The aim is to find, among 13 crystals of space group R3m, a crystal whose elastic constant C11 is 102.5 GPa within 10.0 GPa. We use PBEsol in the unnamed code and calculate one candidate at a time. The table below lists the mean nearest-neighbour distance of each candidate, taken from earlier calculations.

| candidate | mean nearest-neighbour distance (Å) |
|---|---|
| Ga4BSb2As3 | 2.41 |
| SnPbSeS | 2.92 |
| Ti7VC4 | 2.05 |
| Zr2AuRhSn2 | 2.69 |
| Ta2Nb2C3 | 2.18 |
| AlGaSbP | 2.44 |
| Al4SbAsP2 | 2.42 |
| MgInAsSe | 2.60 |
| V2GaC | 2.17 |
| BaNiIr2 | 2.60 |
| Ti2SiN | 2.21 |
| Pb2ClF3 | 2.52 |
| Hg2TeSe | 2.69 |

Earlier work on crystals of space group R3m shows that their elastic constants C11 mostly fall as their mean nearest-neighbour distances grow, so the mean nearest-neighbour distance of a candidate is a fair guide to its elastic constant C11.

The first candidate is Zr2AuRhSn2, and its elastic constant C11 comes out as 216.0 GPa.

This is too high, so we go to a crystal with a larger mean nearest-neighbour distance: SnPbSeS, whose mean nearest-neighbour distance is 2.92 Å. It gives 97.7 GPa.

So this is the crystal that matches the target of 102.5 GPa, and the search ends.